One of 9 films that contain chromium is to be found whose net spin moment per atom is 0.83 μB, to within 0.03 μB. PBE calculations in VASP treat one candidate at a time. The mean nearest-neighbour distance of each candidate is known from earlier calculations and listed below.

| candidate | crystal structure | film | mean nearest-neighbour distance (Å) |
|---|---|---|---|
| CrSb2(010) | Pnnm | 6.9 Å | 2.7608 |
| VCr2Te4(001) | C2/m | 18.4 Å | 2.6964 |
| CrAuS2(11-20) | R-3m | 3.6 Å | 2.2896 |
| V3Cr2B10(11-20) | – | 8 Å, Cr at the surface | 1.8958 |
| VCrO4(110) | I4_1md | 4.6 Å | 1.7734 |
| CrO2(100) | P4_2/mnm | 11.1 Å | 1.8572 |
| CrNiTe2(010) | Imm2 | 11.4 Å | 2.6264 |
| Li2CrO3(001) | C2/c | 7.0 Å | 1.8136 |
| NbCrO4(110) | I4_1md | 7.0 Å | 1.9055 |

Earlier results for films that contain chromium show that those with a larger mean nearest-neighbour distance mostly have a larger net spin moment per atom. This guides the choice.

1. The first candidate is VCrO4(110). Its net spin moment per atom comes out as 0.50 μB.
2. Since the value is too low, the next candidate has a larger mean nearest-neighbour distance: CrAuS2(11-20), with 2.2896 Å. Result: 0.75 μB.
3. The value falls short of the target, so the choice moves to a larger mean nearest-neighbour distance. CrNiTe2(010) (2.6264 Å) gives 0.82 μB.

This is the crystal sought, and the search stops here after three runs.